Looking among crystals of space group Amm2 that contain carbon for a given formation energy

I look among 13 crystals of space group Amm2 that contain carbon for one with a formation energy of -0.3651 eV/atom, to within 0.0500 eV/atom. Each candidate is calculated in turn with PET-OMAD-S in UPET. Earlier calculations give the following volume per atom for the candidates:

```
candidate	volume per atom (Å³)
NbW2CN2	10.392
Nb3CN2	11.505
Si3Ge2SnC2	16.368
TaNb4CN4	10.777
Na4Au2SeC	20.114
Ta3CN2	11.471
Ta2NbCN2	11.471
GePb4C3	21.396
Mo3B2C	10.774
Nb3B2C	11.909
TiSi3C4	11.029
Si15C	18.518
Sc3ZrB2C4	11.515
```

My choice follows earlier results for crystals of space group Amm2 that contain carbon, in which a larger volume per atom mostly came with a higher formation energy. I begin with Nb3CN2 and get -0.9407 eV/atom. Below target, so I go to Si3Ge2SnC2, with a larger volume per atom of 16.368 Å³, and get 0.3827 eV/atom. The result is too high. Next is Nb3B2C, with a volume per atom of 11.909 Å³, which is smaller. It gives -0.3894 eV/atom. That is the one. I stop here.